Target: an elastic constant C44 of 57 GPa, within 4 GPa. Candidates: 16 crystals of the WC type. Each is calculated in turn with SevenNet-0 in SevenNet 0.13.0.

Earlier calculations give the mean nearest-neighbour distance for every candidate. The table lists them.

| candidate | mean nearest-neighbour distance (Å) |
|---|---|
| NbNi | 2.75 |
| RuW | 2.76 |
| FePd | 2.66 |
| RhW | 2.75 |
| MoN | 2.19 |
| CoRh | 2.57 |
| MoC | 2.21 |
| NiPd | 2.62 |
| NbC | 2.29 |
| CuAg | 2.75 |
| CoCu | 2.50 |
| WN | 2.21 |
| CuIr | 2.65 |
| CoW | 2.61 |
| NbN | 2.25 |
| MoP | 2.46 |

The choice of candidates relies on earlier results for crystals of the WC type. There, the elastic constant C44 mostly falls as the mean nearest-neighbour distance rises. Those with a larger mean nearest-neighbour distance mostly have a lower elastic constant C44. The first calculation is for NbN. The result is 144 GPa. Since the value is too high, NbNi follows. Its mean nearest-neighbour distance of 2.75 Å is larger. The calculation gives 47 GPa. Linear estimate: mean nearest-neighbour distance of about 2.70 Å. Nearest remaining candidate: FePd, at 2.66 Å. Result: 45 GPa. The step to FePd went the wrong way. The mean nearest-neighbour distance is therefore not the only factor. Since the value is too low, CoW follows. Its mean nearest-neighbour distance of 2.61 Å is smaller. The calculation gives 74 GPa. A straight line through the last two results puts the target at a mean nearest-neighbour distance of about 2.64 Å. Among those left, CuIr comes nearest, at 2.65 Å. It gives 56 GPa. The condition is fulfilled by this crystal. No further candidates are examined.